The target is a volume per atom of 21.06 Å³ for YS (rock salt). A deviation of up to 0.01 Å³ is acceptable. We change the pressure and calculate with r2SCAN in VASP 6.6.1. Keep in mind that only a few settings are available. They are 0, 0.5, 1 and 1.5 GPa.

Let us start with 1.5 GPa. The result is 20.76 Å³.

The current value is too low. Here the physics helps, since pressure lowers the volume per atom. The next setting is therefore 1 GPa. It gives 20.86 Å³.

The last two runs define a straight line. That line hits the target near 0.00 GPa. We run at 0 GPa, the nearest setting, and obtain 21.06 Å³.

This value lies within the tolerance. The search ends after three runs.